Which biaxial strain in the (0001) plane gives BP (wurtzite) a minimum direct gap of 3.536 eV, within 0.010 eV? We find out by calculation with HSE06 in PySCF. The geometries come from an earlier relaxation with PBEsol. Only the settings -1, 0, +1 and +2 % are open to us.

First run: at 0 %, the result is 3.669 eV. The value lies above the target. One point does not fix the direction. So we try -1 % next, which gives 3.734 eV.

Draw a straight line through the last two results. It meets the target near +2.0 %. We run the nearest setting, +2 %, and get 3.533 eV. This falls within the tolerance. No further runs are needed.